# Screening of films with (11-20) faces that contain nitrogen for a target electron affinity

We sought, among 15 films with (11-20) faces that contain nitrogen, a crystal with an electron affinity of 4.16 eV, within 0.10 eV. The electron affinity was calculated for one candidate at a time with r2SCAN in VASP. The structures employed here were taken from earlier relaxations performed with PBEsol. For reference, the values of band gap obtained in earlier calculations are summarised below for all candidates.

```
candidate            crystal structure                    film  band gap (eV)
InBSbN(11-20)                     P3m1                   7.2 Å          0.231
AlWN2(11-20)                      P3m1                   5.9 Å          0.447
AlGaPN(11-20)                     P3m1                   3.5 Å          2.794
Ca2IN(11-20)                      R-3m                   7.5 Å          1.695
Y2ScBiN4(11-20)                      –  8 Å, Bi at the surface          1.609
Ga2In2SbAsN2(11-20)                  –  7 Å, Sb at the surface          0.232
In3SbPN(11-20)                    P3m1                   4.0 Å          1.668
MgSiN2(11-20)                     P3m1                   9.3 Å          2.151
GaInN2(11-20)                        –  7 Å, Ga at the surface          1.210
BN(11-20)                     wurtzite                  10.2 Å          4.602
GaAlN2(11-20)                        –  8 Å, Ga at the surface          2.600
Ga2PN(11-20)                      P3m1                   5.3 Å          1.355
YScAlN3(11-20)                    P3m1                   6.4 Å          1.758
AlN(11-20)                    wurtzite                   9.3 Å          3.566
YScIn2N4(11-20)                      –   7 Å, Y at the surface          1.483
```

The choice of the next candidate draws on earlier results for films with (11-20) faces that contain nitrogen, in which a larger band gap was mostly accompanied by a smaller electron affinity.

The first candidate is MgSiN2(11-20), for which the electron affinity comes out at 2.70 eV. This is too low, so a crystal with a smaller band gap was chosen next: AlWN2(11-20), with a band gap of 0.447 eV. It gives 3.43 eV. As the result falls short of the target, we turned to InBSbN(11-20), whose band gap is smaller (0.231 eV). The calculated value is 4.20 eV. This crystal meets the requirement, and no further candidates were examined.